At what share of Ca replaced by Sr does the volume per atom of CaMg2 (P6_3/mmc) come to 29.8 Å³, within 0.1 Å³? To answer this, we carried out PBEsol calculations with VASP 6.6.1. Only the settings 0, 25, 50, 75 and 100 % are accessible in these calculations.

Starting at 0 %, we obtain 27.6 Å³. Because the first run was made at an extreme setting and its value came out too low, the search can move in one direction only. With 25 %, the result is 28.3 Å³. The linear estimate based on the last two runs is about 79 %. At 75 %, the nearest setting available, the result is 29.7 Å³. With this, the target of 29.8 Å³ is met within the tolerance, and the search is finished after three runs.